For CdS (wurtzite), the biaxial strain in the (0001) plane is adjusted until the calculated volume per atom lies within 0.040 Å³ of 26.228 Å³. All runs use PBE in GPAW 26.7.0. The set of permitted settings is restricted to -1, 0, +1 and +2 %.

Run 1: at +2 %, result 26.511 Å³. It is known that stretching a crystal usually gives it more volume. With the present value too high, the next run uses 0 % and gives 25.925 Å³. Assuming a straight line through the last two results, the target lies near +1.0 %. The run is made at the closest available setting, +1 %, and gives 26.222 Å³. The result lies within the tolerance, so the search ends here.